The goal here is to find, among 11 crystals that contain carbon, one with a density of 1.12 g/cm³, within 0.20 g/cm³. Candidates were calculated one after another with rev-vdW-DF2 in VASP.

The candidates are listed below together with their mean atomic mass, which was already available.

```
candidate     structure  mean atomic mass (u)
Ge3Sn3Pb5C5        P3m1                104.38
TaSi5Ge3C3         P3m1                 47.94
Hf2Si3Sn2C3         R3m                 71.47
SiGe6C3             R3m                 49.99
In4GeC2             R3m                 79.42
TiSi5SnC5          P3m1                 30.59
GePbTeC             R3m                104.86
B2SeC              P3m1                 28.15
SiH5CBrN2Cl2       Pmm2                 18.66
Si2GeC             Pmm2                 35.20
CO                P2_13                 14.00
```

Earlier results for crystals that contain carbon show that those with a higher mean atomic mass mostly have a higher density. This guides the choice of the next candidate.

A first calculation for TaSi5Ge3C3 yields a density of 5.31 g/cm³. The result lies above the target. We therefore moved to a lower mean atomic mass and tried SiH5CBrN2Cl2 (18.66 u), which gives 2.07 g/cm³. Since the value is too high, the next candidate should have a lower mean atomic mass. That is CO, at 14.00 u, and it yields 1.10 g/cm³. So this is the crystal we were after, and no further candidates need checking.